The question addressed here is which strain along [100] under uniaxial stress yields a Fermi velocity of 4.677 ×10⁵ m/s for NiWMo2 (Cmm2), within 0.006 ×10⁵ m/s. It is answered by PBE calculations in Elk. The structures used here were obtained from a previous relaxation with PBEsol. The set of settings for which runs are possible is limited to -1.6, -0.8, 0, +0.8 and +1.6 %.

At 0 %, a value of 4.646 ×10⁵ m/s is obtained.

This value is too low. Since a single run does not show in which direction the setting must be changed, a second calculation is performed at -0.8 %, which gives 4.677 ×10⁵ m/s. This result meets the target within the tolerance. The search was accordingly concluded, two runs having been made in all.